The aim was to find which of 11 crystals that contain titanium had a band gap of 2.16 eV, within 0.08 eV. The band gap was calculated for one candidate at a time with RPBE in GPAW. Before these calculations, the structures had been relaxed with LDA.

Each candidate's mean atomic mass, known beforehand, is given in the table below.

| candidate | mean atomic mass (u) |
|---|---|
| TiTaSi2 (Cmmm) | 71.25 |
| Ba2ZrTiO6 (P4/mmm) | 50.97 |
| TiFe2C (Heusler) | 42.89 |
| ZrTiSe4 (I-4m2) | 75.83 |
| Mg2TiGeO6 (R3) | 26.51 |
| ZrTiSi2 (Cmmm) | 48.82 |
| Sr2TiNbO6 (P4/mmm) | 41.20 |
| Sr2ZrTiO6 (P4mm) | 41.03 |
| ZrTiPb2O6 (P4mm) | 64.95 |
| ZrTiGe2O6 (P4mm) | 38.03 |
| Ca2LiLaTi4O12 (I4/mmm) | 30.47 |

Previous results for crystals that contain titanium indicated that the band gap mostly fell as the mean atomic mass rose, those with a higher mean atomic mass having a smaller band gap. The search followed this.

The search began with ZrTiGe2O6, which gave 1.46 eV. Since the value fell short of the target, Ca2LiLaTi4O12, with its lower mean atomic mass of 30.47 u, was taken next, giving 2.10 eV. Its result matched 2.16 eV within the tolerance, which made it the crystal looked for.